Which of these 8 films that contain rubidium has an ionisation energy of 3.719 eV, within 0.070 eV? We find out by calculating ionisation energy for one candidate after another with r2SCAN in GPAW 26.7.0. The geometries come from an earlier relaxation with PBE.

Here is the band gap of each candidate, from earlier calculations:

```
candidate     crystal structure                    film  band gap (eV)
CsRbS(111)                    –  9 Å, Cs at the surface           1.97
RbNaS(111)                    –  9 Å, Na at the surface           2.09
Rb2S(111)                     –  9 Å, Rb at the surface           2.17
Rb3Bi(0001)            P6_3/mmc                  17.4 Å           0.28
Rb5H4Cl(001)             I4/mmm                   6.2 Å           3.37
RbKS(111)                     –   9 Å, K at the surface           2.33
RbAlF4(100)              P4/mbm                  10.4 Å           6.90
RbKH2(11-20)               R-3m                   8.3 Å           2.95
```

For films that contain rubidium, a larger band gap has mostly gone with a higher ionisation energy in earlier results, so that's a useful guide here.

First up is RbKS(111): 3.435 eV. This is too low. A crystal with a larger band gap is next. This is Rb5H4Cl(001), with a band gap of 3.37 eV. It gives 3.763 eV. This crystal fits, and the search ends after two runs.